# Target density for BaPb3 (R-3m): search over strain along [0001] under uniaxial stress

Task: find the strain along [0001] under uniaxial stress at which the density of BaPb3 (R-3m) reaches 9.07 g/cm³, within 0.01 g/cm³. Each run calculates the density with PET-MAD-S 1.6 in UPET. Each run must use one of the following settings: 0, +0.75, +1.5 and +2.25 %.

Starting at +1.5 %, the result is 9.11 g/cm³. With the value too high, the search moves toward +2.25 % because stretching a crystal usually lowers its density. That run gives 9.07 g/cm³. This meets the target 9.07 g/cm³ within the tolerance. The search ends here, after two runs.